## Films that contain sulfur: a search on surface energy

There are 11 films that contain sulfur to choose from. We want one whose surface energy is 0.780 J/m², to within 0.008 J/m². The surface energy is calculated for each candidate in turn, with LAMMPS at the Stillinger-Weber level.

Earlier calculations cover the mean nearest-neighbour distance of each candidate. The values are collected in this table.

```
candidate,crystal structure,film,mean nearest-neighbour distance (Å)
Zn2CdSe2S(010),Cm,8.1 Å,2.4240
CdHg2S3(11-20),P3m1,8.3 Å,2.5315
HgS(110),zinc blende,8.3 Å,2.5365
ZnHg2TeS2(100),Imm2,6.4 Å,2.4739
Zn2SeS(010),Pmc2_1,6.8 Å,2.3852
Zn2Cd3Se3S2(010),Cm,8.3 Å,2.4488
Zn3TeSeS(11-20),P3m1,8.2 Å,2.4392
ZnHg4S5(11-20),R3m,8.3 Å,2.4748
Cd2HgSeS2(010),Cm,8.3 Å,2.5449
ZnCd2Se2S(010),Cm,8.4 Å,2.4553
Cd2HgS3(11-20),P3m1,8.3 Å,2.5279
```

Earlier results for films that contain sulfur show a trend. Those with a larger mean nearest-neighbour distance mostly have a lower surface energy. We use this to guide the choice.

1. The first candidate is Zn2CdSe2S(010). Its surface energy comes out as 0.929 J/m².
2. The result is above the target. The next candidate should have a larger mean nearest-neighbour distance. We take Cd2HgS3(11-20), whose mean nearest-neighbour distance is 2.5279 Å, and get 0.833 J/m².
3. Above target. The next choice is Cd2HgSeS2(010), with a larger mean nearest-neighbour distance of 2.5449 Å. Its result is 0.783 J/m².

The result is close enough to the target. So this crystal is the one we wanted.